Finding the biaxial strain in the (11-20) plane that gives CdZnS2 (P3m1) a wanted volume per atom

The question here concerns CdZnS2 (P3m1): what biaxial strain in the (11-20) plane brings its volume per atom to 21.903 Å³, give or take 0.050 Å³? Calculations with LDA, carried out in SIESTA, provide the answer. In answering it, we can draw only on calculations at 0, +1.5, +3 and +4.5 %, the settings at which runs are possible.

At 0 %, the initial run gives a value of 21.551 Å³. The result up to this point is too low. It is known that stretching a crystal usually gives it more volume, so the setting has to be shifted accordingly, and with +1.5 % the calculation gives 21.873 Å³. This meets the target of 21.903 Å³ within the tolerance, and so the search is finished.